Protocol: finding a chosen density within a set of crystals that contain cadmium

The task is to find, among 11 crystals that contain cadmium, one with a density of 3.0 g/cm³ ± 0.1 g/cm³. Candidates are calculated one after another with PBE in the unnamed code.

Known values of the mean atomic mass for the candidates are as follows.

| candidate | structure | mean atomic mass (u) |
|---|---|---|
| MgCdS | P4/mmm | 56 |
| MgCd3Se4 | Pm-3m | 85 |
| InCd2 | I4/mmm | 113 |
| CdSe | Imm2 | 96 |
| Cd2Fe | cubic Laves | 94 |
| Cd2Se | antifluorite | 101 |
| CdS | zinc blende | 72 |
| CdCl | P4/mmm | 74 |
| ZnCd5Se6 | P-4m2 | 92 |
| CdF | R-3m | 66 |
| MgCd3Se4 | I4/mmm | 85 |

The choice of candidates is guided by a trend seen in earlier results for crystals that contain cadmium: where the mean atomic mass is higher, the density is mostly higher as well.

The first candidate is MgCd3Se4 (I4/mmm), with a density of 6.1 g/cm³. Because the last result exceeds the target, MgCdS is taken next for its lower mean atomic mass of 56 u. Its result is 3.0 g/cm³. This crystal is the one that was looked for, so the search ends here.